For CuBiH4 (Cmmm), we look for the pressure that gives a lattice parameter b of 6.7667 Å within 0.0200 Å, using rev-vdW-DF2 calculations in VASP. The setup permits runs at 0, 2, 4 and 8 GPa. No intermediate or further settings enter the calculation.

At 0 GPa, the first calculation yields 7.0191 Å. So far the value is too high. We know that pressure usually shortens the lattice parameters. The next run therefore uses 4 GPa and returns 6.7717 Å. The value falls within the tolerance. We stop the search.